Choice of a crystal with a prescribed density from crystals of space group I-4

To find which of 10 crystals of space group I-4 has a density of 3.96 g/cm³ within 0.09 g/cm³, I calculated the candidates one by one using Quantum ESPRESSO 7.5 at the PBEsol level.

For all candidates the mean atomic mass is known beforehand, as shown here.

```
candidate	mean atomic mass (u)
In4As2PN	81.8
AlGaIn2As4	78.3
BaWMoPbO8	62.7
InCuGeSe4	81.0
GaCu2BS4	42.0
SiSnPb2P4	85.6
Si5GeN8	23.2
TiSiO4	23.3
AlGaIn2N4	47.8
AlGaIn2P4	56.3
```

Among crystals of space group I-4, a higher mean atomic mass has mostly gone with a higher density in earlier results. This guided the choice of candidates.

A first calculation for In4As2PN gave 5.75 g/cm³.

This is too high, so I turned to a crystal with a lower mean atomic mass: AlGaIn2N4, whose mean atomic mass is 47.8 u. It gave 6.13 g/cm³.

Contrary to the rule, AlGaIn2N4 took the value further from the target, which shows that the mean atomic mass alone does not decide. With the result too high, a lower mean atomic mass was called for, and Si5GeN8 (23.2 u) came next, giving 3.91 g/cm³.

That places the crystal within the tolerance, and the search among the candidates ended there.